Using VASP 6.6.1 with PBEsol, we search for the biaxial strain in the (10-10) plane giving Zn2BeS3 (P3m1) a band gap of 2.76 eV, within 0.02 eV. Any run has to use one of 0, +1, +2 and +3 %.

We start at +2 % and obtain 2.47 eV. This lies below the target. A second run at +3 % sets the direction and gives 2.33 eV. The linear estimate from the last two runs is about -0.1 %. At 0 %, the nearest setting available, the result is 2.75 eV. The target of 2.76 eV is thus met within the tolerance after three runs.

All runs, in the sequence in which they were carried out, are collected here.

| strain (%) | band gap (eV) |
|---|---|
| 2 | 2.47 |
| 3 | 2.33 |
| 0 | 2.75 |